Search for the strain along [010] under uniaxial stress that gives Si5GeN8 (Pm) a target density

The question is at which strain along [010] under uniaxial stress the density of Si5GeN8 (Pm) reaches 3.454 g/cm³, within 0.007 g/cm³. Calculations with PBE in VASP answer it. The set of accessible settings is limited to -3, -1.5, 0, +1.5 and +3 %.

The search starts at 0 %. The result is 3.523 g/cm³. The current value is too high. It is known that stretching a crystal usually lowers its density. The next setting is chosen on that basis. The run uses +3 %. It gives 3.459 g/cm³. The target of 3.454 g/cm³ is met within the tolerance. The search stops here.